Using SIESTA with LDA, the minimum direct gap is calculated for one candidate at a time, to find which of 16 crystals of space group Cm has a value of 2.9 eV, within 0.1 eV.

The table below lists the volume per atom of each candidate, taken from earlier calculations.

\begin{tabular}{lr}
\hline
candidate & volume per atom (Å³) \\
\hline
W2MoSe3S3 & 18.3 \\
Ga2In2TeSe3 & 27.0 \\
ScAl2GaN4 & 11.4 \\
CaMg2CdS4 & 24.4 \\
Al4As3P & 21.9 \\
Ga5InN6 & 11.8 \\
Zn3Cd3Te5S & 28.7 \\
Cd4TeS3 & 26.3 \\
GaIn3TeSe3 & 28.7 \\
Ga4SbAsP2 & 22.4 \\
Mg2Zn5CdO8 & 11.9 \\
MgZn3O4 & 11.4 \\
AlGaIn4N6 & 13.6 \\
Al2GaIn3Sb6 & 31.2 \\
Ga3InAs2P2 & 22.5 \\
ScGa3O6 & 10.3 \\
\hline
\end{tabular}

For crystals of space group Cm, previous calculations suggest that a larger volume per atom usually goes together with a smaller value of the minimum direct gap. The search made use of this trend. For the first candidate, Ga3InAs2P2, the calculated minimum direct gap is 0.7 eV. The result lies below the target, so ScGa3O6 is tried next, as its volume per atom is smaller (10.3 Å³). It gives 2.9 eV. The result is within the tolerance, which means this crystal is the answer, found after two runs.